### Share of Ti replaced by Hf as a route to a target distance to the site's neighbours in Ti4AlRu5 (P4/mmm)

Calculations with PBEsol in the unnamed plane-wave code are used to find the share of Ti replaced by Hf at which Ti4AlRu5 (P4/mmm) has a distance to the site's neighbours of 2.8463 Å. A deviation of up to 0.0020 Å is accepted. A run can be set up at 0, 5, 12.5 and 25 %, but not at any other setting.

The first setting is 5 %, and it gives 2.8407 Å. Too low so far. To learn the direction, a second run is made at 25 %, giving 2.8848 Å. The target lies between the results at 5 % and 25 %, so the next run is at 12.5 %, between them. It gives 2.8451 Å. This is within the tolerance, and the search ends after three runs. If one interpolates between the runs, exactly 2.8463 Å falls at about 12.88 %.